Target: a volume per atom of 10.812 Å³ (within 0.030 Å³) for AlN (zinc blende). The biaxial strain in the (111) plane is varied and each setting is calculated with MACE-MPA-0+D3(BJ) in MACE 0.3.16. Calculations are available only at -2, -1, 0, +1 and +2 %.

At 0 %, the starting point, the result is 10.501 Å³. The current result is too low, and stretching a crystal usually gives it more volume. The search therefore moves to +1 %. This gives 10.666 Å³. A linear estimate through the last two points gives about +1.9 %, so the next run is at +2 %. It yields 10.832 Å³. This satisfies the tolerance. No more settings are tried.